The in-plane stress of ZnSiO3 (Imm2) should come to 4.3 GPa (tolerance 0.9 GPa). The biaxial strain in the (100) plane is varied, and each setting is calculated with rigid-ion Morse in LAMMPS. We can set up runs at -2.4, -1.2, +1.2 and +2.4 % and at no other setting.

At -1.2 % the result is -4.6 GPa.
More stretching needs more tensile stress. With the value too low, that points to +1.2 % as the next setting. Result: 4.1 GPa.
This meets the target of 4.3 GPa. Search ends.